Adjusting share of As replaced by Sb to reach a target volume per atom in Al5As4P (Imm2)

To find the share of As replaced by Sb that gives Al5As4P (Imm2) a volume per atom of 23.4 Å³ (within 0.2 Å³), we ran a series of PBEsol calculations in GPAW. For this question, the choice is limited to 0, 25, 50, 75 and 100 %, since those are the only settings at which runs are possible.

Run 1 is at 0 % and yields 22.5 Å³.

Starting from an extreme setting, the first result was too low. Settings on that side are exhausted by definition, so we move inward to 25 %. The result there is 23.5 Å³.

That meets the target within the tolerance, which ends the search after two runs.